Looking for the strain along [111] under uniaxial stress that gives GaAs (zinc blende) a density of 5.098 g/cm³ (within 0.006 g/cm³). Using MACE-MPA-0 in MACE. Settings are limited to -1, 0, +1 and +2 %. Other values cannot be run.

First run at 0 %: 5.082 g/cm³.

Value too low at this point. Stretching a crystal usually lowers its density, so we try −1 % next. The run gives 5.111 g/cm³. −1 % and 0 % are neighbours, and the target of 5.098 g/cm³ falls between their results. Neither is close enough. The search ends without a match. Best is −1 %, at 5.111 g/cm³. Linear interpolation gives about −0.6 % for the target.